## Search over strain along [001] under uniaxial stress for a specified mean nearest-neighbour distance of CdO (rock salt)

Target for this series: a mean nearest-neighbour distance of 2.244 Å for CdO (rock salt), within 0.005 Å, by adjusting the strain along [001] under uniaxial stress. Calculations are done with r2SCAN in the unnamed plane-wave code. Only the settings -4.5, -3, -1.5 and 0 % were available for the calculations.

The series began at 0 %, with a result of 2.353 Å. Since the value so far is too high and stretching a crystal usually moves its atoms apart, the search continued with −3 %. This run gave 2.282 Å. The last two results, joined by a straight line, indicate roughly −4.6 %. At −4.5 %, the closest setting, the result was 2.247 Å. The result agrees with the target of 2.244 Å within the tolerance, so no further runs are needed. The search took three runs.

A complete record of the runs, arranged in the order in which they were performed, is given below.

```
strain (%)	mean nearest-neighbour distance (Å)
0	2.353
-3	2.282
-4.5	2.247
```